The search described here concerns the biaxial strain in the plane normal to [001] at which the shortest interatomic distance of MgTe (wurtzite) attains 2.759 Å, allowing a deviation of 0.001 Å. It relies on calculations with PBEsol, run in the unnamed code. Results can be obtained at -2.4, -1.8, -1.2, -0.6 and 0 %, and at no other settings.

An initial calculation at 0 % yields 2.787 Å. It is known that stretching a crystal usually moves its atoms apart. As the value at this stage is too high, the search proceeds to −0.6 %, which gives 2.780 Å. Drawing a straight line through the two most recent runs gives an estimate of about −2.40 %. Of the available settings, −2.4 % lies nearest, and the run there gives 2.759 Å. This value lies within the tolerance, and the search concludes.